At which pressure does the lattice parameter a of AgCl (rock salt) come to 5.4529 Å, within 0.0030 Å? The question was answered with PET-OMat-S+D3(BJ) calculations carried out in UPET. Runs are available at 0, 0.5, 1, 1.5 and 2 GPa and at no other settings, which means the setting in question can only be one of these.

The search begins at 0 GPa, where the result is 5.5041 Å. It is known that pressure usually shortens the lattice parameters. With the current value too high, this pointed the search toward 1 GPa, and the run there gave 5.4680 Å. A linear estimate from the last two results places the target near 1.42 GPa. The closest setting available is 1.5 GPa, where the value is 5.4514 Å. That is close enough to 5.4529 Å to fall within the tolerance, and no further runs were needed.